The aim is to find, among 10 films that contain magnesium, a crystal whose surface energy is 0.416 J/m² to within 0.060 J/m². Candidates were calculated one after another using SevenNet-l3i5 in SevenNet 0.13.0. The mean nearest-neighbour distance of each candidate is known from earlier calculations and is listed in the table below.

| candidate | crystal structure | film | mean nearest-neighbour distance (Å) |
|---|---|---|---|
| MgSnO3(0001) | R-3 | 4.7 Å | 1.9565 |
| Mg2Si(111) | antifluorite | 11.0 Å | 2.7136 |
| Mg5Ge(10-10) | R32 | 7.8 Å | 2.8377 |
| MgO(001) | Pm-3n | 6.6 Å | 1.9273 |
| MgSiN2(100) | Pna2_1 | 8.0 Å | 1.7792 |
| MgZn2O3(110) | Cmc2_1 | 9.7 Å | 1.9425 |
| Mg2Zn2SeS3(11-20) | P3m1 | 5.9 Å | 2.3529 |
| Mg2SnO4(010) | Pbam | 4.9 Å | 1.9280 |
| Mg2ZnSnO4(110) | I4mm | 8.7 Å | 2.0206 |
| MgZn3O4(11-20) | R3m | 4.8 Å | 1.9128 |

Within films that contain magnesium, the mean nearest-neighbour distance and the surface energy have mostly moved in opposite directions in earlier results, those with a larger mean nearest-neighbour distance having a lower surface energy. The next candidate is chosen accordingly.

The first candidate is MgO(001), whose surface energy comes out as 2.148 J/m². The value lies above the target. Mg2Si(111), whose mean nearest-neighbour distance is larger at 2.7136 Å, is therefore calculated next and gives 0.475 J/m². Since the value is within the tolerance, this crystal is identified as the one sought, and no further candidates need to be examined.